At which biaxial strain in the (001) plane does the Fermi velocity of TiGa3 (I4/mmm) reach 5.478 ×10⁵ m/s, within 0.030 ×10⁵ m/s? This is answered with PBEsol calculations in GPAW. The available settings are limited to -0.5, 0, +0.5 and +1 %.

Starting at 0 %, the calculation gives 5.559 ×10⁵ m/s.

Since the value is too high and a single run gives no direction, the next run is at +1 %. Result: 5.280 ×10⁵ m/s.

By a linear estimate the target lies at about +0.29 %. The next run is at the nearest available setting, +0.5 %: 5.418 ×10⁵ m/s.

Result: no suitable setting. The target, 5.478 ×10⁵ m/s, is bracketed by 0 % and +0.5 %, which are adjacent among the available settings. Neither is within tolerance. The nearest value, 5.418 ×10⁵ m/s, comes from +0.5 %. Interpolating linearly gives about +0.29 %.